Calculations with HSE06+D3(BJ) in VASP are made for one candidate at a time, to find which of 12 films with (010) faces has an electron affinity of 4.565 eV within 0.080 eV. The geometries were taken from an earlier relaxation with PBEsol. The candidates are listed below together with their band gap, taken from earlier calculations.

```
candidate,crystal structure,film,band gap (eV)
BiSbTe2S(010),Cm,8.4 Å,0.99
In3Sb2P(010),Imm2,13.4 Å,1.05
Al2In3SbAs4(010),Cm,6.4 Å,0.87
MgSnO2(010),P2_1/m,5.3 Å,2.28
Ga3InSbAs3(010),Cm,10.4 Å,1.26
Mg4TeSe3(010),Cm,8.6 Å,3.55
MgZn3SeS3(010),Cm,9.7 Å,3.73
CdHg2Te3(010),Imm2,20.7 Å,0.99
GeSnN2(010),Ima2,3.8 Å,1.77
AlH3(010),Pnnm,3.7 Å,4.41
LiAsSe2(010),Cc,8.1 Å,1.29
SrCaH4(010),Pmc2_1,6.9 Å,3.63
```

The choice is guided by earlier results for films with (010) faces, in which those with a larger band gap mostly have a smaller electron affinity.

The search starts with LiAsSe2(010), giving 4.428 eV. Too low a value is obtained, so the search moves to a smaller band gap. For In3Sb2P(010), with 1.05 eV, the result is 3.893 eV. Contrary to the rule of thumb, In3Sb2P(010) gives a value further from the target, which shows that the band gap is not the only factor. The search goes on. As the value is too low, Al2In3SbAs4(010) is calculated next, its band gap being smaller at 0.87 eV. The result is 4.561 eV. The crystal sought is thus found after three runs.